At which number of layers does the ionisation energy of MgCl2 (R-3m) come to 8.403 eV, within 0.009 eV? Calculations with LDA in GPAW answer this. Before these calculations, all structures had been relaxed with PBE+D3(BJ). Runs are available only at the following settings: 1, 2, 3 and 4 layers.

Starting at 3 layers, the calculation gives 8.269 eV. The result falls short of the target. A second run at 2 layers is needed to see which way to go, and it gives 8.370 eV.

The direction was right, but the step was too small. At 1 layer, further along, the result is 8.400 eV. That is within the tolerance, so the search ends here.